## Finding the pressure that gives Al2PN (P-6m2) the lattice parameter a we want

At what pressure does the lattice parameter a of Al2PN (P-6m2) reach 3.6496 Å, to within 0.0010 Å? In this example we answer that question with PBE+D3(BJ) calculations in GPAW. Each calculation has to use one of the settings listed here: 0, 2, 4 and 6 GPa.

At 0 GPa, the first run comes out at 3.6593 Å. With the value currently too high, we can use the fact that pressure usually shortens the lattice parameters. This points us to 4 GPa, which gives 3.6397 Å.

A straight line through the last two runs reaches the target at about 2.0 GPa. The nearest setting available is 2 GPa, which gives 3.6492 Å. The result is close enough to the target value of 3.6496 Å, so no further runs are needed.